We look for the biaxial strain in the (001) plane at which NbAlFe2 (Heusler) has a minimum optical phonon frequency of 230 cm⁻¹, within 1 cm⁻¹. The runs use PET-OMat-S in UPET 0.3.1. Only the following settings are available for calculation: -1.5, -0.75, 0, +0.75 and +1.5 %.

A first calculation at -1.5 % returns 233 cm⁻¹.

The first run lies at a limit of the range, and its result is too high. Only one direction is left. The run at 0 % gives 227 cm⁻¹.

A line through the last two points meets the target at about -0.75 %. The run at -0.75 %, the nearest setting, yields 230 cm⁻¹.

The tolerance is met, so no further run is needed.